The aim was to find the pressure at which the volume per atom of LiI (rock salt) reached 26.700 Å³, within 0.100 Å³. This was determined by calculations with r2SCAN in VASP. Calculations could be carried out only at 0, 0.5, 1 and 2 GPa.

The first run, at 0 GPa, gave 26.935 Å³.

The result up to this point was too high. Because pressure lowers the volume per atom, the setting was changed to 0.5 GPa. This gave 26.342 Å³.

Neither 0 GPa nor 0.5 GPa gave a result within the tolerance, although the two settings were neighbours and their results enclosed the target of 26.700 Å³. Of the two, 0 GPa was closer, with 26.935 Å³. The target would have been reached at about 0.20 GPa on a straight line between them.